**Finding a crystal with a chosen minimum direct gap among crystals of space group Pmm2**

Problem: among 14 crystals of space group Pmm2, find one with a minimum direct gap within 0.09 eV of 1.96 eV. Method: LDA, in VASP 6.6.1, calculating one candidate after another.

The table below lists the formation energy for each candidate, taken from earlier calculations.

```
candidate   formation energy (eV/atom)
Cs2ZnPbBr6                      -1.501
Hf3SnO8                         -3.460
AlGa3SbP3                       -0.311
Zr2TiSiO8                       -3.317
BaSrHfTiO6                      -3.665
NaLaTi2O6                       -3.456
Zr3TiSe8                        -1.028
NaLaSn2O6                       -2.459
SrTiSnPbO6                      -2.649
Ga4AsP3                         -0.385
KLiTa2O6                        -3.021
ZrSnPb2O6                       -2.284
LaNbPb2O6                       -2.495
ZrTiPb2O6                       -2.746
```

We can be guided by a trend seen before in crystals of space group Pmm2: those with a higher formation energy mostly have a smaller minimum direct gap.

The first candidate is KLiTa2O6, and its minimum direct gap comes out as 2.20 eV.

This is too high, so we turn to a crystal with a higher formation energy: SrTiSnPbO6, with -2.649 eV/atom. It gives 2.82 eV.

Here the guide fails, since SrTiSnPbO6 moved away from the target. The formation energy is only part of the story, so we keep searching. Since the value is too high, we look for a higher formation energy. Cs2ZnPbBr6, at -1.501 eV/atom, gives 1.87 eV.

This crystal meets the requirement, and we stop here after three runs.